# Screening crystals that contain selenium for a target value of the maximum zone-centre phonon frequency without LO shift

From 10 crystals that contain selenium, a crystal is to be identified whose maximum zone-centre phonon frequency without LO shift is 2180.05 cm⁻¹, within 20.00 cm⁻¹. The maximum zone-centre phonon frequency without LO shift is obtained one candidate at a time from PBEsol calculations in VASP.

The table below lists the volume per atom of each candidate, as obtained in earlier calculations.

```
candidate       structure  volume per atom (Å³)
CuSeCN             P6_3mc                19.219
Ga4SeS3                Pm                22.772
Cd3Te2Se             Imm2                32.114
Ga2SeS             Pmn2_1                23.635
BiSb3Te4Se2            Cm                30.528
MgPbSeS            P4/mmm                23.546
BPSe4                 I-4                22.323
CsKSe        half-Heusler                42.987
InSe               I4/mcm                26.459
Cd4HgSe5            I-4m2                28.404
```

Among crystals that contain selenium, the maximum zone-centre phonon frequency without LO shift has in earlier results mostly fallen as the volume per atom rises, and the search is guided accordingly.

The first candidate is Cd4HgSe5, whose maximum zone-centre phonon frequency without LO shift comes out as 194.10 cm⁻¹. The result lies below the target. The next choice is therefore CuSeCN, whose volume per atom of 19.219 Å³ is smaller. Its result is 2180.52 cm⁻¹. The result matches the target of 2180.05 cm⁻¹ within the tolerance, so this crystal is the one looked for, found after two runs.